**Search for the pressure that gives NiSi2 (fluorite) the wanted mean nearest-neighbour distance**

Calculations with PBEsol (SIESTA 5.4.2) were used to establish which pressure brings the mean nearest-neighbour distance of NiSi2 (fluorite) to 2.34 Å, with a tolerance of 0.01 Å. At 0, 5, 10, 15 and 20 GPa, and at no other setting, runs could be performed.

The first run, at 15 GPa, gives 2.28 Å. It is known that pressure usually brings the atoms closer together. With the current value too low, 10 GPa is chosen next and yields 2.30 Å. A linear estimate from the last two points puts the target near 0.0 GPa, so the next run is at 0 GPa, the closest available setting. It yields 2.34 Å. The result meets the target of 2.34 Å within the tolerance, which ends the search.